RbBrO3 (R3m): finding the biaxial strain in the (0001) plane that gives the wanted density

Goal: a density of 3.986 g/cm³ for RbBrO3 (R3m), within 0.004 g/cm³, by adjusting the biaxial strain in the (0001) plane. Calculations: r2SCAN, VASP 6.6.1. I have -1, -0.5, 0, +0.5 and +1 % to choose from when setting up runs, and nothing in between.

I started at 0 %, which gives 3.963 g/cm³. The result so far is too low. Since stretching a crystal usually lowers its density, I moved to -0.5 %, which gives 3.985 g/cm³. This meets the target of 3.986 g/cm³ within the tolerance, and I stopped after two runs.